We search 13 crystals of space group P4/mmm for one with a Debye temperature of 522 K to within 10 K, computing each candidate in turn with PET-MAD-S 1.6 in UPET.

The table lists each candidate with its known mean atomic mass.

| candidate | mean atomic mass (u) |
|---|---|
| TiAl2Cu | 41 |
| HgPbS2 | 118 |
| TiAl2W | 71 |
| CdSn2PbS4 | 86 |
| Al4CuPt | 61 |
| ZrAg | 100 |
| LiBi | 108 |
| YSc2As3 | 67 |
| PtPb3TeSe3 | 148 |
| Al2RhRu | 64 |
| YSc2P3 | 45 |
| YSc2N3 | 37 |
| NaLiBr2 | 47 |

Among crystals of space group P4/mmm, previous calculations indicate that those with a higher mean atomic mass tend to have a lower Debye temperature. The search uses this trend.

The first candidate is YSc2N3, with a Debye temperature of 763 K.

To lower the result, the search moves to a higher mean atomic mass with CdSn2PbS4 (86 u), which gives 246 K.

The last two results, joined by a straight line, point to a mean atomic mass of roughly 60 u. Al4CuPt, with 61 u, is nearest among those left and returns 363 K.

Since the value lies below the target, we choose TiAl2Cu, a crystal with a lower mean atomic mass (41 u). It returns 517 K.

This crystal meets the target of 522 K within the tolerance, so the search stops here.